# Which of the crystals of two elements has the wanted minimum direct gap

The task is to find, among 12 crystals of two elements, one whose minimum direct gap is 6.8 eV to within 0.2 eV. Each candidate is calculated separately with rSCAN in Quantum ESPRESSO 7.5. All crystal structures had first been relaxed with r2SCAN, and the calculations start from these. For all candidates, the mean atomic mass is known in advance:

```
candidate	mean atomic mass (u)
LiCl (rock salt)	21
Rb2S (antifluorite)	68
BaS (rock salt)	85
RbCl (rock salt)	60
CsCl (rock salt)	84
KF (rock salt)	29
AgBr (rock salt)	94
BP (zinc blende)	21
Ca2Si (antifluorite)	36
CuI (zinc blende)	95
NaCl (rock salt)	29
KCl (rock salt)	37
```

For crystals of two elements, earlier results show that mean atomic mass and minimum direct gap mostly move in opposite directions: a higher mean atomic mass usually means a smaller minimum direct gap. The choice follows from this. The search starts with BaS, which gives 2.7 eV. This is too low, so the next candidate should have a lower mean atomic mass: KF, with 29 u. It gives 6.8 eV. This is the crystal we were looking for, so the search ends here.